## Screening crystals that contain vanadium for a target density of states near the Fermi level

Among 10 crystals that contain vanadium, one with a density of states near the Fermi level of 0.56 states/eV per atom, within 0.02 states/eV per atom, is sought. Calculations with PBEsol in SIESTA are run one candidate at a time. Relaxation of the structures was done earlier, with PBE. The mean atomic mass is known for all candidates. It is listed below.

| candidate | mean atomic mass (u) |
|---|---|
| HfVGe2 (R-3m) | 93.67 |
| Li2VGaO4 (P2/m) | 24.82 |
| VFeCoSi (F-43m) | 48.45 |
| NaV2S4 (P2/m) | 36.16 |
| V6AlP (Pm-3) | 45.45 |
| Li2ScVO4 (P2/m) | 21.72 |
| V6BiSb (P-6m2) | 79.55 |
| ZrVSi2 (Pmc2_1) | 49.58 |
| VCrO4 (Cmmm) | 27.82 |
| VMoB2 (I4_1md) | 42.13 |

We choose candidates using a trend in earlier results for crystals that contain vanadium. In these, the density of states near the Fermi level is mostly higher when the mean atomic mass is higher. HfVGe2 is the first candidate. It gives 0.68 states/eV per atom. This is too high, so the next candidate has a lower mean atomic mass: V6BiSb, with 79.55 u. It gives 0.88 states/eV per atom. Against the rule of thumb, V6BiSb gives a value further from the target. The mean atomic mass does not tell the whole story. We continue. Since the value is too high, we move to a lower mean atomic mass. The candidate is ZrVSi2 (49.58 u), which gives 0.67 states/eV per atom. The last two results, on a straight line, put the target near 33.88 u in mean atomic mass. The nearest remaining candidate, NaV2S4 (36.16 u), gives 0.56 states/eV per atom. This crystal is the one we looked for. The search ends here.